Selecting among films with (110) faces that contain selenium a crystal with a prescribed surface energy

From 13 films with (110) faces that contain selenium, a crystal is to be identified whose surface energy is 0.424 J/m², within 0.030 J/m². The surface energy is obtained one candidate at a time from PET-MAD-S 1.6 calculations in UPET. The table below lists the mean nearest-neighbour distance of each candidate, as obtained in earlier calculations.

```
candidate        crystal structure    film  mean nearest-neighbour distance (Å)
ZnBeSe2(110)                 I-42d   9.7 Å                               2.2521
SiSe2(110)                   I-42d   8.5 Å                               2.2103
SnSeS(110)                    Imma   5.4 Å                               2.4879
GaAgSe2(110)                 I-42d   4.3 Å                               2.3898
In2Se3(110)                   Imm2  11.6 Å                               2.5393
InCuSe2(110)                 I-42d  10.2 Å                               2.4302
MgSe(110)                rock salt   9.7 Å                               2.6473
ZrSnSe4(110)                  Imma   5.4 Å                               2.5252
Sn4PbTe4Se(110)               I4mm  12.8 Å                               2.9175
BeSe(110)              zinc blende   5.4 Å                               2.1733
Pb4TeSe2S(110)                P4mm  12.3 Å                               2.8257
Pb2SeS(110)                 P4/mmm  12.0 Å                               2.7710
IrSnSe(110)                 P2_1/c   8.6 Å                               2.4815
```

Among films with (110) faces that contain selenium, the surface energy has in earlier results mostly fallen as the mean nearest-neighbour distance rises, and the search is guided accordingly.

The search begins with Pb2SeS(110). Its surface energy is calculated to be 0.165 J/m².

The result lies below the target. The next choice is therefore In2Se3(110), whose mean nearest-neighbour distance of 2.5393 Å is smaller. Its result is 0.382 J/m².

The last two results suggest, by a linear estimate, a mean nearest-neighbour distance of about 2.4945 Å. SnSeS(110) is closest among those left, at 2.4879 Å. It yields 0.332 J/m².

Against the rule of thumb, the result for SnSeS(110) lies further from the target. Evidently the mean nearest-neighbour distance does not account for everything, and the search goes on. Since the value is too low, a candidate with a smaller mean nearest-neighbour distance is chosen, namely InCuSe2(110) (2.4302 Å). The calculation gives 0.410 J/m².

The search is thus complete: this crystal meets the requirement within the tolerance.